The longitudinal speed of sound of crystals of space group F-43m: looking for a target value

Out of 14 crystals of space group F-43m, I looked for one with a longitudinal speed of sound of 3.155 km/s, within 0.100 km/s. Each candidate was calculated in turn using PBEsol in the unnamed code.

Below is a table of the candidates with their mean atomic mass, which is already known.

| candidate | mean atomic mass (u) |
|---|---|
| TiNbRhMo | 85 |
| MnCoRuSi | 61 |
| TaVRuW | 129 |
| GaAgPtRu | 118 |
| MnCoOsSi | 83 |
| TiCu4Ru | 67 |
| InCu4Au | 94 |
| AlAgRhRu | 85 |
| BaTaAlPbO6 | 65 |
| CdAu5 | 183 |
| LiAu5 | 165 |
| TaW2Mo | 161 |
| TiMnRhGe | 70 |
| HfGeO4 | 53 |

Among crystals of space group F-43m, previous results show that the longitudinal speed of sound is mostly lower where the mean atomic mass is higher, so the choice was guided by the mean atomic mass. For the first candidate, TiCu4Ru, the longitudinal speed of sound is 5.432 km/s. As this is too high, a crystal with a higher mean atomic mass was needed, and TaW2Mo, at 161 u, gives 5.216 km/s. Since the result is too high, I moved to CdAu5, whose mean atomic mass is higher at 183 u, and this gives 3.220 km/s. Since this is within the tolerance, the search ended here with the crystal that was being looked for, having needed three runs.